Finding the share of Te replaced by Se that gives CdTe (zinc blende) a target volume per atom

At which share of Te replaced by Se does the volume per atom of CdTe (zinc blende) come to 34.0 Å³, within 0.3 Å³? This is determined here with bond-order calculations carried out in LAMMPS. It should be kept in mind that the runs are restricted to the settings 0, 25, 50, 75 and 100 %.

The initial run is made at 100 % and gives 27.6 Å³. With the first run at an extreme setting and its value too low, all remaining choices lay on one side. Of these, 50 % was taken next. Its result was 30.6 Å³. This moved towards the target without reaching it. Continuing in the same direction, a run at 25 % gives 32.3 Å³. The direction of the last step was right, but its size was not sufficient. At 0 %, further along, the calculation gives 34.1 Å³. This is close enough to the target to end the search, which took four runs in total.